The aim here is to find the pressure that gives SrMg (CsCl type) a maximum zone-centre phonon frequency without LO shift of 185.76 cm⁻¹, within 2.00 cm⁻¹. All runs use PBE, in Quantum ESPRESSO. The available runs are limited to 0, 1, 2 and 4 GPa.

A first run is made at 0 GPa. The result is 164.20 cm⁻¹.

The opening run used the extreme setting at one end. Its result was too low. So the search moves inward to 2 GPa. This gives 185.04 cm⁻¹.

At 2 GPa, the value is 185.04 cm⁻¹. This meets the target.